At which biaxial strain in the (100) plane does the volume per atom of BaSrRu2O6 (Amm2) reach 13.26 Å³, within 0.03 Å³? Calculations with PBE in Quantum ESPRESSO can answer this. Runs were possible at a fixed set of settings only. These were -1.5, -0.75, 0, +0.75 and +1.5 %.

The search begins at 0 %, with a result of 12.99 Å³. The current value is too low. Here the physics helps, since stretching a crystal usually gives it more volume. The next setting is therefore +1.5 %. It gives 13.28 Å³. That is within the tolerance, and the search ends.